Which of 9 crystals that contain selenium has a band gap of 1.013 eV, to within 0.100 eV? We calculate the band gap with r2SCAN in VASP 6.6.1, one candidate at a time. For each candidate the mean atomic mass is known in advance, as shown in the following table.

| candidate | mean atomic mass (u) |
|---|---|
| GaCuSiSe4 (Ama2) | 68.18 |
| Mg2ZnCdSe4 (C2/m) | 67.79 |
| HfSeS (R3m) | 96.51 |
| Na4Mg2SeS3 (P1) | 31.57 |
| Pb4Te3Se (C2/m) | 161.32 |
| NaTlSe2 (I-4m2) | 96.33 |
| Zr2Sn2SeS7 (Cm) | 60.27 |
| Zn4SeS3 (Pm) | 54.58 |
| MgCuAgSiSe4 (I-4) | 67.46 |

Among crystals that contain selenium, a higher mean atomic mass has mostly gone together with a smaller band gap in earlier results, and we use this to choose.

The search begins with GaCuSiSe4, which gives 0.000 eV. Since this falls short, we choose a candidate with a lower mean atomic mass, namely Na4Mg2SeS3 (31.57 u). Its result is 3.154 eV. Fitting a straight line to the last two results gives a mean atomic mass of about 56.42 u for the target. The best match left is Zn4SeS3, with 54.58 u, and it gives 2.397 eV. The value exceeds the target, so we turn to a crystal with a higher mean atomic mass. For Mg2ZnCdSe4, at 67.79 u, the result is 0.993 eV. Since the result lies within the tolerance, this is the crystal sought and no further candidates need checking.